The aim is to find the biaxial strain in the (100) plane at which Ga6AsP5 (Pmm2) has a minimum direct gap of 1.38 eV, to within 0.02 eV. Calculations were performed with PBE using VASP. Results exist for the settings -0.8, 0, +0.8 and +1.6 % only. Intermediate settings were not computed.

The search begins at 0 %, where the result is 1.25 eV.

This is below the target. Since one run does not show which direction to take, a second run is made at +0.8 %, giving 1.10 eV.

A straight line through the last two runs reaches the target at about −0.69 %. The nearest available setting is −0.8 %, which gives 1.39 eV.

This value lies within the tolerance of the target, and the search stops after three runs.